# Finding the pressure at which Y4MgScOs2 (R-3m) reaches a target mean nearest-neighbour distance

Our aim is to find the pressure at which Y4MgScOs2 (R-3m) has a mean nearest-neighbour distance of 3.05 Å, within 0.01 Å. To this end we carry out a series of PET-OMat-S calculations in UPET. Here the choice is limited: a run can be performed at 0, 1.5, 3 and 4.5 GPa, and at no other setting.

We begin at 1.5 GPa, where the calculation yields 3.03 Å.

To correct a value that is too low, we use the fact that pressure usually brings the atoms closer together. It points to 0 GPa as the next setting, for which we find 3.05 Å. Since this is within the tolerance of the target, the search ends at this point.